## Looking through crystals of four elements for a target value of band gap

Target: a band gap of 5.87 eV, within 0.20 eV, for one of 13 crystals of four elements. Calculations are done one at a time with r2SCAN0 in VASP. All calculations start from structures relaxed with PBEsol. Already available for all candidates is the mean atomic mass:

<table>
<tr><th>candidate</th><th>structure</th><th>mean atomic mass (u)</th></tr>
<tr><td>AlIn4BN6</td><td>P3m1</td><td>48.4</td></tr>
<tr><td>KPb2PCl2</td><td>P-6m2</td><td>92.6</td></tr>
<tr><td>CdHgTeSe</td><td>R3m</td><td>129.9</td></tr>
<tr><td>TiSiN2O</td><td>Cc</td><td>24.0</td></tr>
<tr><td>LiTa2AuO6</td><td>R3</td><td>66.2</td></tr>
<tr><td>Sr2HfTiO6</td><td>Pmm2</td><td>49.8</td></tr>
<tr><td>Y2ScInO6</td><td>R3</td><td>43.4</td></tr>
<tr><td>SrLi2GeS4</td><td>I-42m</td><td>37.8</td></tr>
<tr><td>Mg2SiSnO6</td><td>R3</td><td>29.1</td></tr>
<tr><td>Y2ScInN4</td><td>P2/m</td><td>49.2</td></tr>
<tr><td>Cs2CdHgBr6</td><td>P-3m1</td><td>105.8</td></tr>
<tr><td>VTl3Se2S2</td><td>Fmm2</td><td>110.8</td></tr>
<tr><td>ZrTiPb2O6</td><td>P4mm</td><td>64.9</td></tr>
</table>

Guide for the choice: in earlier results for crystals of four elements, a higher mean atomic mass mostly comes with a smaller band gap.

For KPb2PCl2, taken first, the band gap is 1.37 eV. The result lies below the target. The next candidate therefore has a lower mean atomic mass: Mg2SiSnO6, at 29.1 u, which gives 6.58 eV. Linear estimate: target at a mean atomic mass near 37.8 u. Of the remaining candidates, SrLi2GeS4 at 37.8 u comes closest. Result: 4.15 eV. Stopping here. Between 29.1 u and 37.8 u is where the mean atomic mass of the wanted crystal should be, judging by the results and the search rule, yet every remaining candidate falls outside that range. Mg2SiSnO6 came closest, with 6.58 eV. The target was 5.87 eV.